This section concerns the share of Sn replaced by Ge needed for the lattice parameter a of Sn4Se3S5 (Cm) to reach 12.528 Å, within a tolerance of 0.006 Å. I ran PBEsol calculations in VASP at successive settings. Calculations can be carried out only at the following settings: 0, 25, 50, 75 and 100 %.

My first run used 100 % and gave a value of 11.989 Å. My first run, at an end of the range of settings, fell short of the target. With every remaining setting on one side of it, I continued with 75 % and obtained 12.516 Å. Since the change was in the right direction but too small, I pushed further, to 25 %, and found 12.659 Å. With the target enclosed by the runs at 25 % and 75 %, the next calculation used 50 % and yielded 12.530 Å. This lies within the tolerance around the target of 12.528 Å, so I ended the search after four runs. If I interpolate between the runs, I obtain about 53.6 % as the setting giving exactly 12.528 Å.